### Selecting among crystals of four elements by volume per atom

We search 10 crystals of four elements for a volume per atom of 9.8 Å³, allowing 0.7 Å³. One candidate at a time is calculated with LDA in VASP 6.6.1.

The mean atomic mass of each candidate is already known and is listed below.

| candidate | mean atomic mass (u) |
|---|---|
| SrMnSO2 (P4/mmm) | 41.3 |
| AlGaIn2N4 (Pm) | 47.8 |
| CoNiRu2Si8 (P2/m) | 45.4 |
| Sn2Pb3TeSe4 (I4mm) | 130.3 |
| Al3Ga3Sb5As (P3m1) | 81.2 |
| Ba2HfReO6 (P4/mmm) | 73.5 |
| V4BeCdO8 (F-43m) | 32.4 |
| AlGaInAs3 (Pmn2_1) | 72.7 |
| LaLuAl2O6 (P4/mmm) | 46.4 |
| NiAuSnSb (P3m1) | 124.0 |

Guide for the search: in earlier results for crystals of four elements, a higher mean atomic mass mostly came with a larger volume per atom.

Starting with SrMnSO2, the volume per atom comes out as 13.4 Å³. Too high, so we move to a lower mean atomic mass. For V4BeCdO8, with 32.4 u, the result is 9.4 Å³. This crystal is the one sought, and the search ends.